### Finding the strain along [110] under uniaxial stress that gives TiN (rock salt) a set transverse strain

At which strain along [110] under uniaxial stress does TiN (rock salt) reach a transverse strain of -0.29 %, within 0.03 %? PET-OMAD-S calculations in UPET 0.3.1 answer this. The search is restricted to the settings -1, -0.5, +0.5 and +1 %.

First, at +0.5 %, the result is -0.14 %. The current value is too high. As a crystal that is stretched in one direction usually shrinks across it, +1 % is the setting to try next. It gives -0.28 %. This lies within the tolerance. Done after two runs.